It is asked which of 11 crystals of space group P-6m2 that contain cobalt has a Fermi velocity of 3.17 ×10⁵ m/s, within 0.09 ×10⁵ m/s. The Fermi velocity is calculated with r2SCAN in VASP for one candidate at a time. All calculations were performed on structures that had been relaxed with PBE beforehand.

The candidates are listed below together with their mean atomic mass, which is already known.

```
candidate,mean atomic mass (u)
Co3Cu,60
CoCuRu2,81
Co3Pd,71
CoCuPt2,128
MnCo3,58
CoNi2Cu,60
AlCo3,51
InCo2Sb,89
Al2CoCu,44
CoCuAg2,85
Co3Ru,69
```

The choice is guided by a trend seen in earlier results for crystals of space group P-6m2 that contain cobalt: among them, a higher mean atomic mass mostly goes with a higher Fermi velocity. A value of 4.46 ×10⁵ m/s results for CoCuRu2, the first candidate. This result is too high, so a crystal with a lower mean atomic mass is taken next: AlCo3, with a mean atomic mass of 51 u. It gives 3.18 ×10⁵ m/s. The target of 3.17 ×10⁵ m/s is met within the tolerance, and the search among the crystals ends here.